We want to find the share of Sc replaced by Al at which the lattice parameter a of ScN (rock salt) reaches 4.48 Å, within 0.02 Å. We answer this with calculations using SevenNet-0 in SevenNet 0.13.0. The runs are limited to 0, 25, 50, 75 and 100 %.

At 75 %, the first run gives 4.21 Å.

This is below the target. We cannot yet tell which way to move. A second run at 100 % gives 4.06 Å.

Fitting a straight line to the last two runs, we expect the target at about 30 %. We run at 25 %, as close as we can get. The result is 4.42 Å.

The result moved toward the target but fell short. We take a further step, to 0 %, and get 4.51 Å.

The search ends without a match. The target is 4.48 Å. The results for 0 % and 25 % lie on either side of it, but neither is close enough. The best is 0 %, which gave 4.51 Å. Linear interpolation puts the target at about 8 %.